Among 10 crystals of 5 elements, one is sought whose effective electron mass is 0.46 mₑ within 0.05 mₑ. Calculations with PBEsol in GPAW are run on one candidate after another.

We have the minimum direct gap for all candidates from earlier calculations. They are listed here.

```
candidate     structure  minimum direct gap (eV)
Mg4HfSi2SnN8         P1                      2.9
MgHfTiPbO6        F-43m                      1.8
Mg5HgTe2Se3S         Cm                      1.4
Zn2Pb2Te2SeS       P3m1                      1.3
BaSrZrTiO6          I-4                      2.5
Cs2CdSeSO6          R3m                      3.6
Na2InH4BrO4      P4/nmm                      3.4
BaSr2TiWO8          R3m                      3.5
K2BiPCO7         P2_1/m                      3.9
BaMgWMoO8           I-4                      3.2
```

In earlier results for crystals of 5 elements, the effective electron mass was mostly larger where the minimum direct gap was larger. This helps decide which candidate to try.

We start with BaMgWMoO8 and get 1.58 mₑ.

That is too high, so next is a crystal with a smaller minimum direct gap. This is MgHfTiPbO6, at 1.8 eV, and it gives 0.45 mₑ.

This is the crystal we were looking for, so the search stops here.